Question: which of 11 crystals that contain tin has a formation energy of −0.4142 eV/atom, within 0.0500 eV/atom? Method: PBE+D3(BJ) in GPAW 26.7.0, one candidate per run.

For each candidate, the mean nearest-neighbour distance is known from earlier calculations. The values follow.

| candidate | mean nearest-neighbour distance (Å) |
|---|---|
| WSnSe2S2 (P-6m2) | 2.6062 |
| VSnSe4 (P3m1) | 2.6099 |
| ZrHfSn2S8 (P3m1) | 2.5626 |
| ZrSn2SeS5 (P3m1) | 2.5887 |
| WSnS4 (P-6m2) | 2.4992 |
| Ta2SnS6 (C2/m) | 2.5029 |
| RbKSn2O3 (R-3m) | 2.3331 |
| GeSn2Se6 (C2/m) | 2.6468 |
| Ca2SnPbF8 (P4mm) | 2.2616 |
| WSnTeS3 (P3m1) | 2.5603 |
| ZrSnSe4 (P-3m1) | 2.7017 |

Earlier results for crystals that contain tin show that a larger mean nearest-neighbour distance mostly goes with a higher formation energy. This guides the choice of candidates.

First candidate: GeSn2Se6, with a formation energy of −0.2895 eV/atom.

Too high. VSnSe4 is chosen next for its smaller mean nearest-neighbour distance of 2.6099 Å. The result is −0.4386 eV/atom.

The search ends with this crystal, after two runs. Its result is within the tolerance.